Aim of this series: the share of Ca replaced by Sr giving Ca4Al6O13 (I-43m) a mean nearest-neighbour distance of 1.856 Å within 0.002 Å, found from runs with rigid-ion Morse in LAMMPS. Only the settings 0, 25, 50, 75 and 100 % were available for runs.

Run 1 was made at 75 % and gave 1.873 Å.

Since the value was too high and one run gave no direction, the next run was placed at 25 %. Result: 1.857 Å.

The result lay within the tolerance, so the search stopped there.